The question is: what strain along [010] under uniaxial stress brings the minimum direct gap of W3MoSe8 (Pmm2) to 1.472 eV, to within 0.006 eV? The calculations use GFN1-xTB in tblite. The available settings are -3, -1.5, 0, +1.5 and +3 %. Values between them cannot be run.

Run 1 is at 0 % and gives 1.412 eV. The result is too low, and one point does not give a direction. A second run at −3 % gives 1.350 eV. The linear estimate from the last two runs is about +2.9 %. At +3 %, the nearest available setting, the result is 1.476 eV. The value is close enough to the target of 1.472 eV, so no further run is needed.

The following table summarizes every run above, listed in the sequence in which it was done.

| strain (%) | minimum direct gap (eV) |
|---|---|
| 0 | 1.412 |
| −3 | 1.350 |
| 3 | 1.476 |